To find which of 14 crystals that contain titanium has a formation energy of -0.7008 eV/atom within 0.1000 eV/atom, I calculated the candidates one by one with optB88-vdW in SIESTA. Each candidate's mean nearest-neighbour distance was already available from earlier calculations. I list them here.

| candidate | structure | mean nearest-neighbour distance (Å) |
|---|---|---|
| ZrTiCN | P4/mmm | 2.2421 |
| Ti2Pd | I4/mmm | 2.7437 |
| Ti2AlCu | Pmmm | 2.5920 |
| ScTi2AgO6 | I-42m | 2.0460 |
| Ba2TiTaO6 | P4/mmm | 2.1845 |
| TiSi | Cmmm | 2.6466 |
| HfTiPb2O6 | Pmm2 | 2.0748 |
| HfTiSiGe | P2_1/m | 2.5834 |
| Ti2PTe2 | R-3m | 2.6259 |
| Ba2HfTiO6 | Fm-3m | 2.1939 |
| Ti3ReSe3S5 | P3m1 | 2.4890 |
| Ti2TaSi4Ge2 | P2 | 2.6076 |
| Ba2TiSnO6 | Fm-3m | 2.1861 |
| TiTaIr2 | P4/mmm | 2.7073 |

Earlier results for crystals that contain titanium show that those with a larger mean nearest-neighbour distance mostly have a higher formation energy. I used this to guide the choice of the next candidate. The first candidate is Ba2HfTiO6, whose formation energy comes out as -3.6670 eV/atom. The value is below the target. Moving to a larger mean nearest-neighbour distance, I calculated Ti2Pd, whose mean nearest-neighbour distance is 2.7437 Å, and found -0.4783 eV/atom. From a linear estimate based on the last two results, the target corresponds to a mean nearest-neighbour distance near 2.7053 Å. The closest remaining candidate is TiTaIr2, with 2.7073 Å. Its result is -0.7772 eV/atom. With this result, the crystal meets the target value -0.7008 eV/atom, and no further candidates were needed.